The question here is which of 12 crystals that contain aluminium has a formation energy of -0.27 eV/atom, within 0.03 eV/atom. We calculate the formation energy for one candidate at a time with revPBE+D3(BJ) in VASP.

For each candidate, the mean nearest-neighbour distance is already known from earlier calculations:

```
candidate,mean nearest-neighbour distance (Å)
Al3Sb2As (Imm2),2.518
AlB5As6 (P-6m2),2.031
Al2Ga3InN6 (P3m1),1.934
AlInAsP (Pmm2),2.435
Al2SbAs (R3m),2.500
AlInSbP (Pmm2),2.505
AlB5N6 (P-6m2),1.526
AlGa2InS6 (R3),2.387
AlInBiP (Pmm2),2.534
Al2Ga3InSb6 (P3m1),2.658
Al4AsP3 (P-43m),2.362
Al2TeSe (R3m),2.539
```

Among crystals that contain aluminium, a larger mean nearest-neighbour distance has mostly gone together with a higher formation energy in earlier results, which helps guide the choice here. The first candidate, Al2Ga3InSb6, gives -0.02 eV/atom. That is too high, so we pick a crystal with a smaller mean nearest-neighbour distance next: Al2SbAs, whose mean nearest-neighbour distance is 2.500 Å. It gives -0.14 eV/atom. A straight line through the last two results puts the target at a mean nearest-neighbour distance of about 2.329 Å. Of the candidates left, Al4AsP3 comes nearest (2.362 Å), and it gives -0.48 eV/atom. A linear estimate from the last two results points to a mean nearest-neighbour distance of roughly 2.447 Å. The closest remaining candidate is AlInAsP, at 2.435 Å, which gives -0.27 eV/atom. The result falls inside the tolerance, so this crystal is the one we were after.